Question for this entry: at which biaxial strain in the (0001) plane does the phonon-limited electron mobility at 300 K in the strained plane of NaRhO2 (R-3m) come to 48 cm²/(V s) (within 1 cm²/(V s))? I answer it with PBEsol runs in Quantum ESPRESSO. For the mobility, the bands were fitted to HSE06 in VASP, and the electron–phonon couplings come from a GGA in Quantum ESPRESSO. For this, I am restricted to runs at 0, +1, +2 and +3 %.

At 0 % the result is 55 cm²/(V s). My starting point was already at the end of the range, and the result there was too high. That leaves only one direction to go, so the next run was +2 %, which gave 44 cm²/(V s). The last two runs, joined by a straight line, point to about +1.3 %. The closest I can take is +1 %, which gives 48 cm²/(V s). This is within tolerance, so the search ends after three runs.

The table below collects the runs from this entry in the order I ran them.

| strain (%) | phonon-limited electron mobility at 300 K in the strained plane (cm²/(V s)) |
|---|---|
| 0 | 55 |
| 2 | 44 |
| 1 | 48 |